The question is at which thickness of a film with (11-20) faces the ionisation energy of GaInSbAs (R3m) reaches 4.800 eV, within 0.003 eV. I answer it with vdW-DF2 calculations in SIESTA 5.4.2. The crystal structures were relaxed beforehand with PBEsol. Only the following settings can be run: 4.3, 6.5, 8.6 and 10.8 Å.

My first setting was 10.8 Å, which gives 4.757 eV. I began at one end of the available settings. The value was too low, so the only settings left to try were on one side, and I continued with 6.5 Å. It gave 4.808 eV. The runs at 6.5 Å and 10.8 Å bracket the target. The next run, at 8.6 Å, gives 4.800 eV. This is close enough to the target of 4.800 eV, and the search ends after three runs.